## Strain along [100] under uniaxial stress needed for a chosen density in Al2Ga4As3P3 (Pm)

At which strain along [100] under uniaxial stress does the density of Al2Ga4As3P3 (Pm) reach 4.115 g/cm³, within 0.004 g/cm³? We answer this with PBEsol calculations in VASP. The available settings are 0, +1.2, +2.4 and +3.6 %. No other settings can be run.

At +1.2 %, the first run gives 4.168 g/cm³.
So far the result is too high. We know that stretching a crystal usually lowers its density. This points to +3.6 %, which gives 4.115 g/cm³.
The result meets the tolerance. We stop here.